# A crystal with a chosen effective electron mass among crystals of space group P-3m1

We looked for a crystal among 9 crystals of space group P-3m1 whose effective electron mass is 0.32 mₑ, within 0.01 mₑ, calculating one candidate at a time using r2SCAN in VASP.

For reference, here is the minimum direct gap of every candidate, taken from previous calculations.

```
candidate,minimum direct gap (eV)
Li2GaBiO4,2.6
BaMg2Sb2,1.9
SrAg2S2,1.2
AlInCu2Se4,1.2
SrCa2Te3,2.9
SrAg2Se2,1.0
SrZn2N2,0.9
BaSr2Hf3O9,4.5
SrAg2Te2,1.4
```

Within crystals of space group P-3m1, the minimum direct gap and the effective electron mass have mostly risen together in earlier results: a larger minimum direct gap, a larger effective electron mass. That helps decide where to look. First in line is SrAg2Se2. Its effective electron mass is 0.13 mₑ. The result lies below the target. We therefore moved to a larger minimum direct gap and tried SrCa2Te3 (2.9 eV), which gives 0.36 mₑ. A straight line through the last two results puts the target at a minimum direct gap of about 2.6 eV. Of the crystals left, Li2GaBiO4 comes nearest (2.6 eV), and it gives 0.32 mₑ. This crystal is the one we were looking for, so the search stops here.